This workflow searches for the pressure that brings the density of RuGe (P2_13) to 10.476 g/cm³ (tolerance 0.020 g/cm³). Each run is an r2SCAN calculation in GPAW. The permitted settings are fixed at 0, 2, 4 and 8 GPa, and no other values can be requested.

We start at 0 GPa, which gives 10.086 g/cm³. Because pressure raises the density and the current value is too low, the workflow selects 4 GPa as the next setting. It returns 10.293 g/cm³. Drawing a straight line through the two most recent points suggests about 7.5 GPa. The closest setting that can be used is 8 GPa, yielding 10.482 g/cm³. That is within the tolerance of the target value, and no further runs are needed.